At which share of Al replaced by In does the Young's modulus of AlN (zinc blende) equal 250 GPa, within 8 GPa? PET-OMat-S+D3(BJ) calculations in UPET 0.3.1 are used to answer this. Runs are available at 0, 25, 50, 75 and 100 % and at no intermediate or further settings.

The run at 100 % is the first and gives 143 GPa. The first run used a setting at one end of the available range, and the result was too low. Only settings on one side are therefore left, and 50 % was run next. It gave 205 GPa. A straight line through the last two runs reaches the target at about 14 %. The nearest available setting is 25 %, which gives 251 GPa. This meets the target within the tolerance. The search stops here, with three runs made in total.

The table below lists all runs described above in the order in which they were carried out.

| share replaced (%) | Young's modulus (GPa) |
|---|---|
| 100 | 143 |
| 50 | 205 |
| 25 | 251 |